For GaCuO2 (R-3m), the question is which biaxial strain in the (10-10) plane brings the volume per atom to 11.110 Å³, within 0.010 Å³. This is answered by calculations with PET-OMat-S+D3(BJ) in UPET. Runs are limited to -0.5, 0, +0.5 and +1 %, and no intermediate settings are available.

A first calculation is made at +0.5 % and gives 11.177 Å³. Physically, stretching a crystal usually gives it more volume. As the value so far is too high, the next run was made with 0 %, which yields 11.109 Å³. The target value is thus reached within the tolerance, and the search ends at this point.